At which biaxial strain in the (0001) plane does the in-plane stress of BaAlGeH (P3m1) reach 0.61 GPa, within 0.20 GPa? I ran CHGNet 0.3.0+D3(BJ) calculations in the chgnet package to find out. The runs are limited to the following settings: -2, -1, +1 and +2 %.

First run at +2 %: 1.38 GPa.

The value so far is too high. Since more stretching needs more tensile stress, the next run goes to -1 %, which gives -0.89 GPa.

A linear estimate gives about +1.0 %. The closest available setting is +1 %, with 0.69 GPa.

That meets the target of 0.61 GPa within the tolerance. The search is finished.